A search for a wanted elastic constant C11 among crystals of space group P4mm

The task is to find, among 14 crystals of space group P4mm, a crystal with an elastic constant C11 of 136.14 GPa. The tolerance is 10.00 GPa. The calculations use PET-OMAD-S in UPET, one candidate at a time. The table below gives the volume per atom for each candidate. These values come from earlier calculations.

\begin{tabular}{lr}
\hline
candidate & volume per atom (Å³) \\
\hline
Ba2ScVN4 & 15.863 \\
Cu2Ag2TeSe & 18.135 \\
Hf2Si2PCl & 16.518 \\
Ti2ZnN2 & 14.508 \\
Mg2ZnGeS4 & 17.419 \\
La2Al6AgAu & 20.398 \\
KTi2PC & 21.511 \\
CrReO6 & 12.653 \\
InCuSn & 20.387 \\
BaZrAg2Sb4 & 25.261 \\
Ti2CuAg & 15.117 \\
Ti2CuAu & 15.106 \\
Hf3WCN3 & 11.219 \\
Y2ScInN4 & 13.151 \\
\hline
\end{tabular}

We use a rule from earlier results for crystals of space group P4mm. In these crystals, the elastic constant C11 mostly falls as the volume per atom rises. So a larger volume per atom points to a lower elastic constant C11.

We start with BaZrAg2Sb4. The calculation gives 91.23 GPa.

The result is too low. The search moves to a smaller volume per atom. The next candidate is La2Al6AgAu, at 20.398 Å³. It yields 116.76 GPa.

A linear estimate from the last two results points to a volume per atom of about 16.706 Å³. The closest remaining candidate is Hf2Si2PCl, with 16.518 Å³. Its result is 213.42 GPa.

The last two results define a straight line. That line reaches the target at a volume per atom of about 19.620 Å³. Of the candidates left, InCuSn is nearest (20.387 Å³). It yields 69.65 GPa.

A linear estimate suggests a volume per atom of about 18.598 Å³. No remaining candidate is closer to this than Cu2Ag2TeSe, at 18.135 Å³. The calculation gives 107.14 GPa.

This is below the target. A smaller volume per atom should help. Mg2ZnGeS4 has a volume per atom of 17.419 Å³, and its result is 135.88 GPa.

The result lies within the tolerance. So this is the crystal sought.